**Selecting from crystals of space group I-4 that contain carbon by band gap**

This search goes through 10 crystals of space group I-4 that contain carbon, calculating the band gap of each in turn with PBEsol in VASP, until one reaches 0.6 eV within 0.1 eV. From earlier calculations, each candidate has a known mean nearest-neighbour distance:

```
candidate   mean nearest-neighbour distance (Å)
Si4SnC5                                  1.9134
Si5CN8                                   1.6461
Sn9C                                     2.5137
Pb9C                                     2.7209
GeCS4                                    1.8982
ZnCdC4S4N4                               1.4591
GeCO4                                    1.4562
HfSi4C5                                  1.9153
ZrSi4C5                                  1.9169
SnC5N8                                   1.3887
```

Guiding the choice is a trend from earlier results for crystals of space group I-4 that contain carbon: those with a larger mean nearest-neighbour distance mostly have a smaller band gap. With ZnCdC4S4N4 as the starting point, the result is 3.5 eV. Above target, so the search moves to a larger mean nearest-neighbour distance: Sn9C at 2.5137 Å gives 0.0 eV. Below target, so the search moves to a smaller mean nearest-neighbour distance: ZrSi4C5 at 1.9169 Å gives 1.7 eV. No untried candidate has a mean nearest-neighbour distance between 1.9169 Å and 2.5137 Å, which is where the results so far and the search rule place the wanted crystal. The search therefore stops here. Of all results, the one for Sn9C came closest, with 0.0 eV.